### Among crystals that contain selenium, a crystal with the wanted band gap

Out of 15 crystals that contain selenium, we want the one with a band gap of 0.99 eV within 0.08 eV. The band gap comes from PBEsol+D3(BJ) calculations in GPAW, done candidate by candidate. Keep in mind that the geometries were taken from a PBEsol relaxation done beforehand. We have the mean atomic mass for all candidates in hand. Here it is.

```
candidate             mean atomic mass (u)
InAuSe2 (R-3m)                      117.43
Zn4TeSe3 (Cm)                        78.25
Sn2SeS3 (R-3m)                       68.76
MgZn8CdSe10 (Pm)                     72.47
Zn3CdSeS3 (R3m)                      60.46
AuBiSe2 (P3m1)                      140.97
BeSe (zinc blende)                   43.99
MgGeSeC (R3m)                        46.98
AlGaIn2Se6 (P-6m2)                   80.02
GeSnSe2S2 (C2)                       68.90
GaInSe2 (P4/mmm)                     85.62
MgPbSeC (R3m)                        80.62
Mg3Zn2CdSe3S3 (P31m)                 54.10
Mg8Se5S3 (I4/mmm)                    42.84
Cd2SeS (P4/mmm)                      83.96
```

Earlier results for crystals that contain selenium show that those with a higher mean atomic mass mostly have a smaller band gap. We use this to guide the choice among the candidates.

1. Our first calculation is for Sn2SeS3: 0.67 eV.
2. To bring the value up we choose a lower mean atomic mass: Mg3Zn2CdSe3S3 has 54.10 u and gives 1.73 eV.
3. Fitting a straight line to the last two results gives an estimated mean atomic mass of 64.33 u. Zn3CdSeS3, at 60.46 u, is the best match left. It yields 1.44 eV.

No crystal was found in this search. The rule we followed, read together with the values calculated so far, puts the mean atomic mass of the wanted crystal between 60.46 u and 68.76 u. We have no untried candidate in that interval, so the search stops. Of everything computed, Sn2SeS3 came nearest, with 0.67 eV.